Effective electron mass among crystals that contain yttrium

The target is an effective electron mass of 0.573 mₑ, within 0.030 mₑ. The candidates are 8 crystals that contain yttrium. They are calculated one after the other with AM05 in SIESTA 5.4.2. The geometries used here were relaxed with PBE first. Earlier calculations give the minimum direct gap for each candidate. The values are listed below.

```
candidate  structure  minimum direct gap (eV)
LaYAl2O6         R32                    4.554
Y2Sc3AlN6       P3m1                    1.696
YSc2InN4        Pmm2                    0.890
LaYAl2O6       I-42m                    3.606
La2LuYO6        P3m1                    4.193
YInN2         P4/nmm                    0.685
KYTi2O6       P4/mmm                    2.002
Y3Al2BN6        P3m1                    1.949
```

Among crystals that contain yttrium, those with a larger minimum direct gap mostly have a larger effective electron mass. We use this trend to choose the next candidate.

For the first candidate, Y3Al2BN6, the effective electron mass is 0.257 mₑ.

This is too low. The next candidate should have a larger minimum direct gap. LaYAl2O6 (I-42m), at 3.606 eV, gives 0.632 mₑ.

Above target. We move to a smaller minimum direct gap and calculate KYTi2O6, at 2.002 eV. This gives 0.561 mₑ.

This is within the tolerance. The search is complete.